# Workflow record: minimum direct gap of BaClF (P4/nmm) controlled by biaxial strain in the (001) plane

The aim was to find the biaxial strain in the (001) plane at which the minimum direct gap of BaClF (P4/nmm) reached 5.298 eV, within 0.006 eV. Calculations with PBEsol in Quantum ESPRESSO were used to answer this. Calculations could be carried out only at 0, +0.75, +1.5 and +2.25 %.

At 0 %, the first run gave 5.224 eV. A value that was too low came from the first run, which had used the setting at the end of the range. The search therefore continued with +0.75 % on the only side left, and this run gave 5.260 eV.

The last two runs, joined by a straight line, pointed to about +1.54 %. At +1.5 %, the closest available setting, the result was 5.298 eV. This met the tolerance, and no further runs were needed. In total, three runs were made.

Each run from the steps above appears in the table below, listed in the order of execution.

| strain (%) | minimum direct gap (eV) |
|---|---|
| 0 | 5.224 |
| 0.75 | 5.260 |
| 1.5 | 5.298 |